Task: set the share of Ti replaced by Zr so that the mean nearest-neighbour distance of MgTi2O5 (Cmcm) is 1.94 Å, within 0.01 Å. Method: PBEsol. Program: the unnamed code. Runs are possible only at 0, 25, 50, 75 and 100 %.

First run at 75 %. Result: 1.98 Å. Above the target. One point gives no direction. Second run at 25 %: 1.91 Å. From the last two runs, a straight line puts the target at about 46 %. At 50 %, the closest setting, the run gives 1.94 Å. This is within the tolerance. The search ends.

Each run described above appears in the table, in the order in which it was made.

| share replaced (%) | mean nearest-neighbour distance (Å) |
|---|---|
| 75 | 1.98 |
| 25 | 1.91 |
| 50 | 1.94 |